The aim is to find the biaxial strain in the (001) plane at which the volume per atom of Pb3Te2S (I4/mmm) reaches 33.287 Å³, within 0.100 Å³. Calculations with PBE in VASP are used to answer this. Calculations are available only at the settings -1.6, -0.8, 0, +0.8 and +1.6 %.

The search begins at +1.6 %, where the result is 33.757 Å³. At this stage the value was too high. It is known that stretching a crystal usually gives it more volume. The search therefore turned to 0 %, and the result was 32.795 Å³. From the last two runs, a linear estimate puts the target at roughly +0.82 %. At +0.8 %, the nearest setting available, the result is 33.274 Å³. This meets the target of 33.287 Å³ within the tolerance, and the search concludes after three runs.

The table below lists all runs described above, in the order in which they were carried out.

\begin{tabular}{lr}
\hline
strain (\%) & volume per atom (Å³) \\
\hline
1.6 & 33.757 \\
0 & 32.795 \\
0.8 & 33.274 \\
\hline
\end{tabular}